**Matching a target effective hole mass within crystals that contain molybdenum**

Among 9 crystals that contain molybdenum, you look for an effective hole mass of 2.407 mₑ, with a tolerance of 0.080 mₑ. The calculations run one by one in GPAW 26.7.0 with PBE.

We start from known values. The next table gives the band gap of each candidate from earlier work.

```
candidate,band gap (eV)
MgMoPb2O6 (Fm-3m),1.66
MoPb2O5 (C2/m),2.90
Sr2WMoO8 (I-4),3.85
MoSnPbO6 (P312),0.91
WMoPb4O10 (Cm),3.00
Zr2HfMoO8 (Pmm2),0.49
SrMoGeO6 (P312),1.88
LaMgTlMoO6 (F-43m),1.11
ZrMo2O8 (C2/c),2.82
```

Past results for crystals that contain molybdenum guide the search. In these crystals a larger band gap mostly means a larger effective hole mass.

1. First you compute MgMoPb2O6 and get 0.467 mₑ.
2. Since the value falls short of the target, Sr2WMoO8 comes next, with a larger band gap of 3.85 eV. It gives 2.708 mₑ.
3. That is too high, so the next candidate has a smaller band gap: WMoPb4O10, with 3.00 eV. It gives 2.402 mₑ.

The value is close enough to 2.407 mₑ, so this crystal is the answer.